# Worked exercise: setting the mean nearest-neighbour distance of Pt3Ir (P4/mmm) through the shear strain between [100] and [001]

We wanted to find the shear strain between [100] and [001] at which the mean nearest-neighbour distance of Pt3Ir (P4/mmm) came to 2.726 Å, within 0.001 Å, and answered this with rev-vdW-DF2 calculations in CP2K 2026.2. Runs could be carried out only at 0, +1.2, +2.4 and +3.6 %, so the search was restricted to these settings.

At 0 %, the first calculation gave 2.745 Å. With the first run at the end of the available range and its result too high, every remaining candidate lay on one side. We took +1.2 % next and obtained 2.739 Å.

A straight line through the last two runs reached the target at about +3.8 %. The nearest available setting was +3.6 %, which gave 2.726 Å. This was within the tolerance of the target, and the search ended after three runs.